## Setting the density of Rh (fcc) through the pressure

The task was to find, by calculation with GFN1-xTB in tblite 0.8.0, the pressure at which Rh (fcc) has a density of 12.288 g/cm³ within 0.040 g/cm³. Keep in mind that we can run it at 0, 5, 10 and 15 GPa, and at no other setting.

The first setting tried was 0 GPa, and it gave 11.990 g/cm³.

Up to now the value is too low. It is known that pressure raises the density. Following that, the search moves on to 5 GPa, where the result is 12.287 g/cm³.

This result is close enough to 12.288 g/cm³, so no further runs are needed. The search took two runs in total.